Question: which of 10 crystals of space group Imm2 has an isotopically pure lattice thermal conductivity at 300 K of 78 W/(m K), within 1 W/(m K)? We calculate the isotopically pure lattice thermal conductivity at 300 K with PBEsol in the unnamed code, one candidate at a time.

Here is the transverse speed of sound of each candidate, known from earlier calculations:

```
candidate,transverse speed of sound (km/s)
In5Sb2As3,2.05
In5As4P,2.25
AlGa2Sb2As,2.59
MgHg2S3,1.66
Al5As4P,3.43
Al2Ga2InN5,4.18
Al5Sb3As2,2.82
CuSi2P3,4.11
Ga2InSb3,2.17
AlGa2AsP2,3.44
```

Among crystals of space group Imm2, a higher transverse speed of sound has mostly gone with a higher isotopically pure lattice thermal conductivity at 300 K in earlier results, so the search uses that.

1. We start with Al5As4P, which gives 40 W/(m K).
2. Below target. Next is Al2Ga2InN5, with a higher transverse speed of sound of 4.18 km/s. Result: 78 W/(m K).

That settles it. This crystal is the one looked for.